# Dependence of the mean nearest-neighbour distance of Tl3AsSe3 (R3m) on strain along [1-100] under uniaxial stress

Calculations with PBEsol in VASP 6.6.1 are used to find the strain along [1-100] under uniaxial stress at which Tl3AsSe3 (R3m) attains a mean nearest-neighbour distance of 2.6997 Å, to within 0.0010 Å. Runs can be carried out at 0, +0.75, +1.5 and +2.25 %, and at no other setting.

A first calculation at 0 % yields 2.7185 Å. The value from the first run, made at the end of the available range, is too high. The search accordingly moves to the settings that remain on one side, beginning with +1.5 %, which gives 2.6993 Å. The result therefore matches the target of 2.6997 Å within the tolerance, and no further runs are needed. Interpolation between the runs places a value of exactly 2.6997 Å at about +1.469 %.